The question here is what biaxial strain in the (001) plane brings the volume per atom of PbTe (rock salt) to 34.3 Å³, within 0.2 Å³. Runs with PBEsol in Quantum ESPRESSO are used to find it. The data set contains runs for -3, -1.5, 0, +1.5 and +3 %, and for no other settings.

The first setting tried is 0 %, and the result is 33.3 Å³. The current value is too low, and stretching a crystal usually gives it more volume. The search therefore moves to +1.5 %, which gives 34.3 Å³. This is within the tolerance, so the search ends at +1.5 % with 34.3 Å³, after two runs in total.